Biaxial strain in the (001) plane required for a given volume per atom of InCu7O4 (C2/m)

Target: a volume per atom of 14.334 Å³ for InCu7O4 (C2/m), within 0.005 Å³. Variable: biaxial strain in the (001) plane. Method: r2SCAN in VASP. The settings at which a run can be performed are 0, +0.75, +1.5 and +2.25 %, and no intermediate values are available.

Starting point: 0 %, with a result of 14.234 Å³. With the result too low, the search turns to the side indicated by physics: stretching a crystal usually gives it more volume. Accordingly, +0.75 % is run next and returns 14.273 Å³.

A straight line through the last two runs reaches the target at about +1.92 %. The nearest available setting is +2.25 %, which gives 14.332 Å³. The result matches 14.334 Å³ within the tolerance. The search ends here.